# Search over biaxial strain in the (001) plane for a chosen density of Ga4In2As5P (Pm)

Target: a density of 5.10 g/cm³ for Ga4In2As5P (Pm), within 0.01 g/cm³. Calculations with PET-MAD-S 1.6 in UPET 0.3.1 search over biaxial strain in the (001) plane. Only the settings 0, +0.8, +1.6 and +2.4 % are available for runs.

Run one: 0 %, with 5.23 g/cm³. The value so far is too high. Since stretching a crystal usually lowers its density, the next run uses +0.8 %, which gives 5.17 g/cm³. A straight line through the last two runs reaches the target at about +1.73 %. The nearest available setting, +1.6 %, gives 5.10 g/cm³. That is close enough to 5.10 g/cm³, within tolerance, so no further run is made.